The task was to find the share of P replaced by N at which the density of AlGa5As3P3 (Pm) reached 4.52 g/cm³, within 0.05 g/cm³. This was answered with calculations using PBEsol in the unnamed code. Only the settings 0, 33.3, 66.7 and 100 % were accessible to the calculations.

The search began with a run at 66.7 % and a result of 5.06 g/cm³.

This came out too high, but one run alone did not show the direction, so a second run followed at 100 %, giving 5.47 g/cm³.

Drawing a straight line through the last two results gave about 23 % for the target. The run at 33.3 %, the nearest possible setting, gave 4.75 g/cm³.

A straight line through the last two runs reached the target at about 12 %. The nearest available setting was 0 %, which gave 4.49 g/cm³.

With this result inside the tolerance, the search was complete after four runs.